Reaching a target lattice parameter c in IrTe2 (C2/m) by adjusting the share of Te replaced by Se

We seek the share of Te replaced by Se at which IrTe2 (C2/m) has a lattice parameter c of 5.1982 Å, to within 0.0200 Å. The answer comes from r2SCAN calculations run in VASP. Calculations are available only at 0, 16.7, 50, 83.3 and 100 %.

The search begins at 0 %, which yields 5.4041 Å. The first run used an extreme setting, and its value was too high. Only settings on one side therefore remain. The next run uses 50 %. It gives 5.2023 Å. The target of 5.1982 Å is thus met within the tolerance. The search ends after two runs.